# A screen of crystals of space group Pmm2 for a chosen density

Which of 10 crystals of space group Pmm2 has a density of 4.58 g/cm³, within 0.08 g/cm³? We calculate the density one candidate at a time with HSE06 in VASP 6.6.1. Each candidate's mean atomic mass is known beforehand and given below.

| candidate | mean atomic mass (u) |
|---|---|
| Na2PC2N | 19.2 |
| Al5Sb3Te3 | 80.3 |
| Al3InSb4 | 85.4 |
| Al3InAs4 | 61.9 |
| AlGaTeS2 | 57.7 |
| GaInAsP | 72.6 |
| Si7C | 26.1 |
| Si7Ge | 33.7 |
| Si7Sn | 39.4 |
| ZnIn2SnP4 | 67.2 |

For crystals of space group Pmm2, earlier results mostly pair a higher mean atomic mass with a higher density. Candidates are picked with this in mind.

First up is GaInAsP: 4.99 g/cm³. With the result too high, we turn to ZnIn2SnP4, which has a lower mean atomic mass (67.2 u). Result: 4.59 g/cm³. That matches the target of 4.58 g/cm³, and the search among crystals stops here.